Picking out one of the crystals of space group P4/mmm by its volume per atom

Which of 11 crystals of space group P4/mmm has a volume per atom of 16.7 Å³, within 0.3 Å³? We calculate the volume per atom with r2SCAN in the unnamed code, one candidate at a time.

For each candidate, the table gives the known mean atomic mass.

```
candidate  mean atomic mass (u)
Sc2InN3                   41.13
EuPb3                    193.39
BaTiAl2O6                 33.52
KLaHf2O6                  63.10
LuScS2                    71.01
Al2Ni3Cu                  48.93
BaNaTi2O6                 35.20
In2Co                     96.19
Al4CoNi3                  42.87
AlCo2Mo                   60.20
AgAu2Sn                  155.13
```

Among crystals of space group P4/mmm, a higher mean atomic mass mostly goes with a larger volume per atom, according to earlier results. This guides our next pick.

1. We begin the search with KLaHf2O6 and obtain 13.8 Å³.
2. Too low. A higher mean atomic mass should help, so we try In2Co (96.19 u) and get 19.2 Å³.
3. The last two results, on a straight line, place the target at a mean atomic mass near 80.87 u. LuScS2 lies closest with 71.01 u and gives 18.6 Å³.

The three runs do not produce a match. We expect the wanted crystal to have a mean atomic mass between 63.10 u and 71.01 u, based on the results so far and the guiding rule, yet no untried candidate falls between these values. The closest result remains 18.6 Å³, for LuScS2.